## Dependence of the in-plane stress of NbCoRuMo (Pmmm) on biaxial strain in the (001) plane, with a search for a set value

This section determines the biaxial strain in the (001) plane at which the in-plane stress of NbCoRuMo (Pmmm) reaches −5.0 GPa, within 0.8 GPa. The answer is obtained from PBEsol calculations in SIESTA. The available runs are restricted to the settings -2.4, -1.2, +1.2 and +2.4 %.

The search starts at +2.4 %, where the result is 4.0 GPa.

As the current value is too high and more stretching needs more tensile stress, the search moves to +1.2 %. The result there is 2.5 GPa.

Since the last step did not go far enough, the setting is advanced to −1.2 %, which yields −3.2 GPa.

A straight line through the last two runs reaches the target at about −2.0 %. The nearest available setting is −2.4 %, which gives −7.0 GPa.

The results for −2.4 % and −1.2 % enclose the target of −5.0 GPa, but both miss it by more than the tolerance, and no other setting lies between them. The best available result is −3.2 GPa, for −1.2 %. A linear estimate puts the target at about −1.8 %.